For La4Ni3O8 (I4/mmm), the question was which pressure would bring the mean nearest-neighbour distance to 2.102 Å, within 0.001 Å. Runs with PBEsol in VASP were made to settle it. Only 0, 2, 4, 6 and 8 GPa were open to calculation, so the answer had to be chosen from among these values.

We began at 0 GPa and obtained 2.126 Å. At this stage the value was too high. It is known that pressure usually brings the atoms closer together. The search therefore continued with 4 GPa, and the result was 2.113 Å. Drawing a straight line through the last two results, we estimated the target at about 7.4 GPa. We ran at 8 GPa, the nearest available setting, and obtained 2.100 Å. The results at 4 GPa and 8 GPa enclosed the target, so 6 GPa was chosen next. This gave 2.106 Å. No setting met the target. The results for 6 GPa and 8 GPa, two neighbouring settings, bracketed 2.102 Å, but both lay outside the tolerance. The nearest was 8 GPa at 2.100 Å, and linear interpolation between them put the target at roughly 7.3 GPa.